# Finding the biaxial strain in the (001) plane at which MgS (rock salt) reaches a target minimum direct gap

We sought the biaxial strain in the (001) plane at which the minimum direct gap of MgS (rock salt) reaches 3.823 eV, within 0.020 eV, using PBEsol calculations in Quantum ESPRESSO 7.5. Within this study, runs can be made at -1.5, -0.75, 0, +0.75 and +1.5 % and at no other setting.

The first run, at 0 %, gives 3.699 eV. To establish a direction after this too-low value, we calculated at +0.75 %, obtaining 3.595 eV.

From a straight line through the two most recent points, the target lies at roughly -0.89 %. At -0.75 %, the closest setting available, we obtain 3.753 eV. Linear estimation from the last two results places the target near -1.41 %, so we ran -1.5 %, which yields 3.810 eV. The result agrees with the target of 3.823 eV within the tolerance, so the search stopped here.

The runs described above are listed below in the order in which they were performed.

\begin{tabular}{lr}
\hline
strain (\%) & minimum direct gap (eV) \\
\hline
0 & 3.699 \\
0.75 & 3.595 \\
-0.75 & 3.753 \\
-1.5 & 3.810 \\
\hline
\end{tabular}